# Matching a wanted ionisation energy within films with (100) faces

The aim is to find, among 12 films with (100) faces, one whose ionisation energy comes to 5.1 eV, within 0.1 eV. I ran PBE in Quantum ESPRESSO for one candidate at a time. Here are the candidates with their mean nearest-neighbour distance, as found in earlier calculations:

| candidate | crystal structure | film | mean nearest-neighbour distance (Å) |
|---|---|---|---|
| MgZnO2(100) | Pmn2_1 | 6.6 Å | 1.93 |
| ScAlO3(100) | C2/m | 12.5 Å | 1.84 |
| Ga3As2N(100) | Imm2 | 3.8 Å | 2.07 |
| LaVO4(100) | I4_1/amd | 3.8 Å | 1.83 |
| TiWO5(100) | Pmn2_1 | 5.7 Å | 1.78 |
| AlInO3(100) | C2/m | 12.8 Å | 1.86 |
| Al2PN(100) | P-4m2 | 5.3 Å | 2.03 |
| YTaO4(100) | P2_1 | 15.5 Å | 2.02 |
| SnPb4SeS4(100) | I4mm | 6.4 Å | 2.67 |
| Ga2In3P5(100) | I-4m2 | 8.2 Å | 2.46 |
| Pb4TeS3(100) | C2/m | 21.3 Å | 2.86 |
| SiGeO4(100) | Cmmm | 15.3 Å | 1.80 |

Among films with (100) faces, the earlier calculations mostly pair a larger mean nearest-neighbour distance with a lower ionisation energy. I applied this rule only to films with (100) faces when choosing the next candidate.

I started with SnPb4SeS4(100), whose ionisation energy came out as 4.4 eV. The value lies below the target, so I went on to Ga2In3P5(100), whose mean nearest-neighbour distance is smaller (2.46 Å). It gave 5.2 eV. With this result within the tolerance, the search is over after two runs, and this is the crystal I was after.